At which biaxial strain in the (0001) plane does the density of AlGa6As4N3 (R3m) reach 5.22 g/cm³, within 0.02 g/cm³? Calculations with SevenNet-l3i5+D3(BJ) in SevenNet answer this. Runs can only be done at -1, 0, +1 and +2 %. Nothing in between is available.

A first run at 0 % gives a value of 5.34 g/cm³.

We know that stretching a crystal usually lowers its density. With the value so far too high, the next setting to try is +2 %. It gives 5.19 g/cm³.

Since the results at 0 % and +2 % bracket the target, we try +1 %, which lies in between, and obtain 5.27 g/cm³.

Settings +1 % and +2 % are neighbours, and their results enclose 5.22 g/cm³. Both miss the tolerance. The best available choice is +2 %, giving 5.19 g/cm³, while a straight line between the two results crosses the target at about +1.6 %.